The task is to find which of 13 crystals that contain oxygen reaches a mean nearest-neighbour distance of 1.02 Å ±0.04 Å. Candidates are run one by one with SevenNet-0+D3(BJ) in SevenNet. Each candidate's mean atomic mass is known in advance:

| candidate | structure | mean atomic mass (u) |
|---|---|---|
| HfSiSn2O8 | C2/m | 47.67 |
| Mg2As2O7 | C2/m | 28.22 |
| Ca3SiO | Pm-3m | 32.86 |
| GeSnO4 | Pmmm | 42.56 |
| Al2AsPO8 | P222 | 23.99 |
| YNbO4 | P-4m2 | 40.97 |
| YScSiGeO7 | P1 | 31.51 |
| TaInBiSbO8 | Cm | 62.88 |
| BaAlGaO4 | P6_3 | 42.58 |
| Sr2NbBiO6 | I4/m | 57.31 |
| ZrCdO3 | R3c | 50.33 |
| H8C13O | P2/c | 8.19 |
| H2O | I4_1/amd | 6.00 |

Going by past results for crystals that contain oxygen, those with a higher mean atomic mass mostly show a larger mean nearest-neighbour distance, and the candidate is chosen accordingly.

The first candidate is Ca3SiO, with a mean nearest-neighbour distance of 2.52 Å. Since the value is too high, the next candidate is H8C13O, whose mean atomic mass is lower (8.19 u). Result: 1.17 Å. Above the target. A lower mean atomic mass is tried with H2O (6.00 u), which gives 0.99 Å. That is the one, so no further candidates need to be checked.